The question here is which strain along [001] under uniaxial stress brings the transverse strain of SnO2 (rutile) to -0.20 % within 0.04 %, and we address it with rigid-ion Morse in LAMMPS. Only the settings -1.5, -0.75, +0.75 and +1.5 % were available for the calculations, and any answer must be drawn from them.

At +1.5 %, the initial run gives -0.40 %.

The value so far was too low. Because a crystal that is stretched in one direction usually shrinks across it, the next run used +0.75 %, which gave -0.20 %. That is close enough to the target of -0.20 %, and the search is complete after two runs.